Among 16 crystals of space group Cmm2 that contain nitrogen, we look for one whose mean nearest-neighbour distance comes to 2.275 Å, allowing 0.020 Å either way. We calculate the mean nearest-neighbour distance with PBEsol in VASP, one crystal at a time. The table below lists the mean atomic mass of each candidate, which is already known:

```
candidate,mean atomic mass (u)
Ca2MgZnI2N2,56.46
Mg3CdI2N2,58.39
CaMg2CdI2N2,60.36
Sc5In3N8,42.58
In5B3N8,44.91
Al2In2Sb3N,82.86
AlGa3As2N2,51.75
Ca2MgCdI2N2,62.34
YScSi3N4O3,26.85
AlGa3Sb2N2,63.46
Al3In5N8,47.94
AlGa3P2N2,40.76
Ti2Cr2CN3,31.72
Zn3Al2Ge3N8,36.25
Sc3Al3Ga2N8,29.21
Ca2MgHgI2N2,73.36
```

Among crystals of space group Cmm2 that contain nitrogen, a higher mean atomic mass mostly goes together with a larger mean nearest-neighbour distance, as earlier results show. This gives us a useful hint for choosing the next candidate. The first candidate is AlGa3P2N2. Its mean nearest-neighbour distance comes out as 2.070 Å. Since the value is too low, a crystal with a higher mean atomic mass is chosen next. This is Mg3CdI2N2, with 58.39 u, and it gives 2.266 Å. This falls within the tolerance, so the search is complete after two runs, and this crystal is our answer.